The aim is to find, among 10 crystals that contain silver, one with a density of 5.0 g/cm³ (tolerance 0.2 g/cm³). Each candidate is calculated in turn with PBEsol in the unnamed plane-wave code. The mean atomic mass is already known for all candidates:

```
candidate   structure  mean atomic mass (u)
Cu4AgSn            C2                 80.13
CuAgI2           R-3m                106.30
Na2InAgO2        I4mm                 50.11
TiCuAgRu         P4mm                 80.09
Al2CuAg          Pmmm                 56.34
Mg2AgPd        P4/mmm                 65.72
In2CuAgPd4         Pm                103.34
RbAgB2F8         Amm2                 30.58
Ag2Mo3           C2/m                100.72
Ni3Ag4Mo          R3m                 87.94
```

For crystals that contain silver, earlier results mostly pair a higher mean atomic mass with a higher density, and this guides the search. For CuAgI2, the first candidate, the result is 7.3 g/cm³. Above the target, hence Ni3Ag4Mo next, whose mean atomic mass of 87.94 u is lower. Result: 10.3 g/cm³. The result for Ni3Ag4Mo moved away from the target, against the rule of thumb, so the mean atomic mass is not all that counts. The search continues. Since the value is too high, we pick RbAgB2F8 with its lower mean atomic mass (30.58 u) and obtain 3.2 g/cm³. From a straight line through the last two points, the mean atomic mass should be near 45.12 u. We choose Na2InAgO2, with 50.11 u, and obtain 4.9 g/cm³. This lies close enough to the target of 5.0 g/cm³, which makes this crystal the answer.